Screening crystals that contain cadmium by density

For 10 crystals that contain cadmium, a density of 5.1 g/cm³ is sought, within 0.2 g/cm³. One candidate at a time is calculated, using PBE in the unnamed code.

The mean atomic mass is already known for each candidate. It is listed below.

```
candidate      structure  mean atomic mass (u)
Ca3CdF8            Pm-3m                  32.1
Zn3Cd2Te3Se2         R3m                  96.2
Cd3Hg3TeSe2S3       P31m                 110.1
Zn3CdTe2Se2         Cmm2                  90.2
Zn2Cd4Se5S            Cm                  83.9
MgCd5S6               Cm                  64.9
CdNi3C             Pm-3m                  60.1
In2Cd3Ag3           Fmmm                 111.3
Zn3Cd2Te2S3          R3m                  77.2
CsLiCdF4          P4/mmm                  46.9
```

The choice is guided by earlier results for crystals that contain cadmium. In these, a higher mean atomic mass mostly went with a higher density. The first choice is Zn3Cd2Te3Se2, with a result of 5.4 g/cm³. The result is too high. A lower mean atomic mass is therefore sought. Zn3CdTe2Se2 is chosen (90.2 u), and it gives 5.4 g/cm³. This is too high. So a crystal with a lower mean atomic mass is taken next: Zn2Cd4Se5S, with 83.9 u. It gives 5.2 g/cm³. This crystal meets the requirement. The search is finished after three runs.